The aim is to find the pressure at which Si3SnO8 (Fmm2) has a lattice parameter c of 13.78 Å (tolerance 0.01 Å). Calculations were run with rigid-ion Morse in LAMMPS 22 Jul 2025. The available settings are limited to 0, 1, 2, 3 and 4 GPa.

At 4 GPa, the starting point, the result is 13.73 Å. It is known that pressure usually shortens the lattice parameters. As the value at this point was too low, 3 GPa was chosen next and returned 13.78 Å. This meets the target within the tolerance, and the search finished after two runs.